Which biaxial strain in the (001) plane gives Ni2SiGe (Pmm2) the wanted Fermi velocity

The question for Ni2SiGe (Pmm2) is which biaxial strain in the (001) plane gives a Fermi velocity of 5.96 ×10⁵ m/s within 0.01 ×10⁵ m/s. Runs with PBEsol in VASP settle it. Calculations can be done at -1, 0, +1 and +2 % only, which sets the resolution of the answer.

A first run at 0 % yields 5.86 ×10⁵ m/s. The result falls short of the target. To find the direction, we run at +2 % and obtain 5.71 ×10⁵ m/s. A straight line through the last two runs reaches the target at about -1.3 %. The nearest available setting is -1 %, which gives 5.96 ×10⁵ m/s. That meets the target of 5.96 ×10⁵ m/s within the tolerance. The search ends after three runs.